### Biaxial strain in the (001) plane as a control on the strain normal to the plane of Si2GeO6 (C222)

We sought the biaxial strain in the (001) plane at which the strain normal to the plane of Si2GeO6 (C222) reached 1.047 % to within 0.200 %, using r2SCAN calculations in the unnamed code. Only the settings -1.6, -0.8, +0.8 and +1.6 % were accessible to the calculations.

The search began at -1.6 %, with a result of 1.948 %.

The result so far was too high. It is known that a crystal that is stretched in a plane usually gets thinner across it, so +0.8 % was chosen next and gave -1.001 %.

A linear estimate from the last two runs put the target near -0.87 %, so we ran at -0.8 %, the closest setting available. It gave 0.982 %.

That result lay close enough to the target of 1.047 %, so no further runs were made.